**Tuning the density of HC2 (P2_1/c) through the pressure**

The question addressed by these HSE06+D3 calculations in VASP 6.6.1 is at which pressure the density of HC2 (P2_1/c) equals 1.42 g/cm³, within a tolerance of 0.02 g/cm³. Runs can be performed at 0, 2, 4 and 6 GPa, and at no settings in between.

Starting from 4 GPa, the first result is 1.71 g/cm³. At this point the result is too high. It is known that pressure raises the density. This points the search toward 2 GPa, where the value is 1.60 g/cm³.

From the last two runs, a linear estimate puts the target at about -1.3 GPa. The closest setting available is 0 GPa, and there the result is 1.43 g/cm³. Since this falls within the tolerance, the search is finished.